The candidates are 12 crystals that contain indium. The goal is a mean nearest-neighbour distance of 2.39 Å, within 0.03 Å. Each candidate is calculated separately with PET-OMAD-S in UPET 0.3.1.

The search uses the known mean atomic mass of each candidate, given below.

```
candidate      structure  mean atomic mass (u)
Al2In2SbP3          Cmm2                  62.3
In8As4P3N            R3m                  82.8
YAl2In2N5          I-4m2                  44.3
InTe              I4/mcm                 121.2
Al2InBN4            Pmm2                  29.5
Y2Sc4InN7             Cm                  40.8
Al4GaInP6             Cm                  39.9
Sc2InN3           I4/mmm                  41.1
In3SbS3              R3c                  80.3
GaInP2            Pmn2_1                  61.6
In3Cu7                C2                  78.9
InAuPd      half-Heusler                 139.4
```

In earlier results for crystals that contain indium, the mean atomic mass and the mean nearest-neighbour distance mostly rise together. Candidates with a higher mean atomic mass are therefore expected to have a larger mean nearest-neighbour distance. This guides the choice. The first calculation is for InAuPd. The mean nearest-neighbour distance is 2.70 Å. The result lies above the target. The search moves to a lower mean atomic mass. The next candidate is InTe, with 121.2 u. It yields 3.00 Å. The rule of thumb fails for InTe, whose result moved away from the target. This shows that the mean atomic mass does not explain everything. The search proceeds. Since the value is too high, the next crystal needs a lower mean atomic mass. GaInP2 has a mean atomic mass of 61.6 u. Its calculated value is 2.40 Å. The sought crystal has been found. No further candidates are checked.